Screening crystals that contain fluorine for a crystal with a given elastic constant C33

Suppose we need a crystal with an elastic constant C33 of 184 GPa, within 7 GPa, from a set of 8 crystals that contain fluorine. Calculations with PBE+D3(BJ) in the unnamed code are done for one candidate after another.

Earlier calculations provide the mean nearest-neighbour distance of each candidate, and we list these values here.

| candidate | mean nearest-neighbour distance (Å) |
|---|---|
| AsF5 (I4/m) | 1.753 |
| PF5 (I4/m) | 1.619 |
| KYI2F2 (R3m) | 2.636 |
| NbF5 (I4/m) | 1.901 |
| Sc2Br3F3 (R3) | 2.281 |
| Au2BrF (I4_1md) | 2.191 |
| TaF5 (I4/m) | 1.907 |
| BiF5 (I4/m) | 2.020 |

Earlier results for crystals that contain fluorine show that those with a larger mean nearest-neighbour distance mostly have a lower elastic constant C33. This guides the choice of the next candidate. For TaF5, the first candidate, the result is 246 GPa. Since the result is too high, we move to Au2BrF, whose mean nearest-neighbour distance of 2.191 Å is larger. Its result is 59 GPa. A linear estimate from the last two results suggests a mean nearest-neighbour distance near 2.001 Å. The closest remaining candidate is BiF5, at 2.020 Å, which yields 187 GPa. The result agrees with 184 GPa within the tolerance, so this is the crystal that was sought.